Which of these 14 crystals of space group C222 has a volume per atom of 27.266 Å³, within 0.600 Å³? I answered this with PBEsol calculations in SIESTA 5.4.2, one candidate after another. I already have the mean atomic mass for all candidates, as follows.

```
candidate     mean atomic mass (u)
NiAuSn8                     120.53
NiCuSn8                     107.19
ZrHfTi2O8                    41.12
Zr3TiO8                      37.46
Ti2NbAl6                     38.95
HfSi2O6                      36.74
NbMo2Si6                     50.37
Ta4Nb4SiCN4                  85.11
AuSn8Sb                     126.84
ZrHfTa2O8                    63.30
YNb2V4Sn6                    91.60
ZnCd3HgTe4Se                119.26
NiAgSn8                     111.62
HfTi3O8                      37.51
```

In earlier results for crystals of space group C222, the mean atomic mass and the volume per atom mostly rise together, with a higher mean atomic mass usually meaning a larger volume per atom. This guides my choice.

1. The first candidate is HfSi2O6, and its volume per atom comes out as 16.910 Å³.
2. Too low, so I move to a higher mean atomic mass and pick YNb2V4Sn6 (91.60 u). The result is 19.215 Å³.
3. The value falls short, so the next candidate is AuSn8Sb, with the higher mean atomic mass of 126.84 u. I get 27.300 Å³.

That matches the target of 27.266 Å³, so the search ends here after three runs.